The band gap across crystals that contain nitrogen and the choice of a candidate

The task is to identify, among 11 crystals that contain nitrogen, a crystal whose band gap equals 4.143 eV within 0.100 eV. Calculations are performed with LDA (VWN) in FLEUR for one candidate at a time. The geometries entering the calculations had been obtained earlier by relaxation with PBEsol. The candidates are listed below together with their mean atomic mass, which is known beforehand.

```
candidate   structure  mean atomic mass (u)
Sc2GaN3          Immm                 33.61
SmTi2AlN       P4/mmm                 57.42
ScGaN2         P4/mmm                 35.67
InBN2             R3m                 38.41
Si3N4          P6_3/m                 20.04
ScAl2In3N6       P31m                 43.95
InAlN2         P4/mmm                 42.45
Ge3N4          P6_3/m                 39.13
Hf4C3N           Cmmm                 95.50
GaAlN2           P3m1                 31.18
TaNbN2            P-6                 75.47
```

Among crystals that contain nitrogen, a higher mean atomic mass has in earlier results mostly gone together with a smaller band gap. The search uses this to decide which candidate to try.

The calculation for Ge3N4, the first candidate, yields 2.137 eV.

Because the last result is too low, we move to Si3N4, whose mean atomic mass of 20.04 u is lower. The calculation yields 4.146 eV.

This lies within the tolerance around the target of 4.143 eV, so this crystal is the one sought, found after two runs.